The aim here is to find the strain along [001] under uniaxial stress at which WO3 (P4/ncc) has a density of 7.06 g/cm³, give or take 0.01 g/cm³, using calculations with PET-OMAD-S in UPET 0.3.1. The choice is limited, as the calculations can be carried out only at -1.5, -0.75, 0, +0.75 and +1.5 %.

The first run, at 0 %, gives 7.03 g/cm³. At this point the value is too low. It is well established that stretching a crystal usually lowers its density, so -0.75 % is the sensible next step. It gives 7.06 g/cm³. Close enough to the target of 7.06 g/cm³, that result ends the search.